The aim is a longitudinal speed of sound of 4.7 km/s (within 0.2 km/s) among 15 crystals that contain germanium. MACE-MPA-0 calculations in MACE 0.3.16 treat one candidate at a time.

The table below lists the volume per atom of each candidate, known from earlier calculations.

| candidate | structure | volume per atom (Å³) |
|---|---|---|
| Ru8Si7Ge | R3 | 13.35 |
| NiPt3Si3Ge | Pm | 14.89 |
| ZrTi3Si2Ge2 | Pm | 16.15 |
| Ni7PtSi6Ge2 | Pm | 12.91 |
| Cd2GeSnAsP3 | Pc | 25.82 |
| Ti3VSi4Ge4 | Imm2 | 14.79 |
| Si3Ge3N8 | C2 | 10.72 |
| BaSrGe2O6 | Fm-3m | 12.04 |
| SiGe4Sn | P2_1 | 24.60 |
| NbGe2 | I4/mmm | 16.70 |
| HfSi2GeO8 | P-1 | 9.44 |
| W4Si7Ge | Amm2 | 13.71 |
| NiIrSiGe | Pmc2_1 | 14.09 |
| Pd3Pt3Si2Ge | P-6 | 15.05 |
| SiGeSn2O8 | Cmmm | 10.65 |

Guided by earlier results for crystals that contain germanium, in which a larger volume per atom mostly accompanies a lower longitudinal speed of sound, the search picks candidates accordingly. For Cd2GeSnAsP3, the first candidate, the calculated longitudinal speed of sound is 4.1 km/s. Since the value is too low, SiGe4Sn is tried next, having a smaller volume per atom of 24.60 Å³. It yields 4.7 km/s. With this, the crystal sought is found after two runs.